Searching over biaxial strain in the (0001) plane for a target mean nearest-neighbour distance in AlInAsP (P3m1)

The aim here is to find the biaxial strain in the (0001) plane that gives AlInAsP (P3m1) a mean nearest-neighbour distance of 2.447 Å, within 0.002 Å. I ran the calculations with PBEsol in VASP 6.6.1. The available settings are -1.2, 0, +1.2 and +2.4 %. No runs are possible between or beyond these values.

At 0 %, the first run gave 2.436 Å.

The current value is too low. Stretching a crystal usually moves its atoms apart, so I chose +1.2 % as the next setting. It gave 2.447 Å. Since this lies within the tolerance, no further runs were needed. The search took two runs in total.